Screening crystals of space group Cmmm by volume per atom

The task is to find, among 8 crystals of space group Cmmm, a crystal whose volume per atom is 25.42 Å³ within 0.60 Å³. The calculations use PBEsol in VASP. They are done one candidate at a time.

For each candidate, the mean atomic mass is already known:

| candidate | mean atomic mass (u) |
|---|---|
| H | 1.0 |
| TaRe | 183.6 |
| KSi2Sb3 | 76.8 |
| LaAl2Cu3 | 63.9 |
| ScGa3P4 | 47.3 |
| SnSiO4 | 35.1 |
| ZnCd2Te3 | 112.2 |
| ZnO | 40.7 |

Earlier results on crystals of space group Cmmm help here. Where the mean atomic mass is higher, the volume per atom is mostly larger. The next candidate is chosen on this basis. The first candidate is ScGa3P4. Its volume per atom comes out as 17.07 Å³. Too low. The next choice is ZnCd2Te3, whose mean atomic mass is higher, at 112.2 u. Its result is 30.62 Å³. The linear estimate from the last two results is a mean atomic mass of about 87.3 u. Among the remaining candidates, KSi2Sb3 is nearest, with 76.8 u. The result is 25.81 Å³. That crystal meets the target of 25.42 Å³. The search ends after three runs.